The question is at which thickness of a film with (10-10) faces the surface energy of CrPtTe4 (P-3m1) reaches 0.660 J/m², within 0.010 J/m². Calculations with PBEsol in VASP 6.6.1 provide the answer. Calculations are available only at 3.4, 6.9, 10.3 and 13.7 Å, so the search is confined to these settings.

The first calculation, at 10.3 Å, gives 0.781 J/m². The result lies above the target. To find out which way to go, a further run at 3.4 Å was performed, which gives 0.504 J/m². Since the target falls between the values obtained at 3.4 Å and 10.3 Å, the setting 6.9 Å is tried next, yielding 0.666 J/m². This is close enough to the target of 0.660 J/m², and the search ended after three runs.